**Tuning the mean nearest-neighbour distance of ZnCdTeSe (R3m) by biaxial strain in the (0001) plane**

The task is to find the biaxial strain in the (0001) plane for which the mean nearest-neighbour distance of ZnCdTeSe (R3m) equals 2.575 Å, allowing 0.001 Å. Runs are done with PBE in GPAW 26.7.0. We are restricted to -1.6, -0.8, 0, +0.8 and +1.6 %. Any other setting cannot be run.

Run 1, at 0 %, gives 2.578 Å. The result is too high, and stretching a crystal usually moves its atoms apart. Moved to −1.6 % accordingly, which gives 2.565 Å. Target bracketed by −1.6 % and 0 %. Run at −0.8 % in between gives 2.571 Å. Neither −0.8 % nor 0 % is within tolerance, though the target (2.575 Å) lies between their results and the two are neighbouring settings. The closer of the two is 0 %, with 2.578 Å. By straight-line interpolation the target would be reached near −0.34 %.